The question in this part is which of 10 crystals that contain arsenic has a band gap of 2.00 eV, within 0.05 eV, where the band gap is calculated for one candidate at a time with HISS in the unnamed plane-wave code. The crystal structures used here had already been relaxed with r2SCAN before these calculations were carried out.

Each candidate is listed below together with its mean atomic mass, which was known in advance.

| candidate | mean atomic mass (u) |
|---|---|
| BaRu2As2 (I4/mmm) | 97.9 |
| ScPd7As2 (I4/mmm) | 94.0 |
| NiAsO4 (I4_1md) | 32.9 |
| Al3InBAs5 (R3m) | 58.1 |
| B3SbAsP (P3m1) | 43.3 |
| AlGa3As2N2 (Cmm2) | 51.8 |
| Ga6SbAs3P2 (P3m1) | 68.9 |
| AlGaSbAs (P3m1) | 73.3 |
| Ga3InAs2P2 (P3m1) | 67.0 |
| In4As3P (P-43m) | 89.4 |

Earlier results for crystals that contain arsenic show that those with a higher mean atomic mass mostly have a smaller band gap, and this trend was used to guide the choice of candidates. I started with In4As3P, and its band gap comes out as 0.95 eV. Because the last result is too low, Al3InBAs5 was taken next, as its mean atomic mass of 58.1 u is lower, and the calculation gives 0.52 eV. Contrary to the rule of thumb, the result for Al3InBAs5 went away from the target, showing that the mean atomic mass is not all that counts, and so the search carries on. Since the result is too low, I chose a crystal with a lower mean atomic mass next, namely B3SbAsP (43.3 u), and it gives 1.33 eV. As this is too low, a crystal with a lower mean atomic mass was needed, so NiAsO4 (mean atomic mass of 32.9 u) came next and gave 2.01 eV. Since this result lies within the tolerance, this crystal is the one being looked for, and the search was complete after four runs.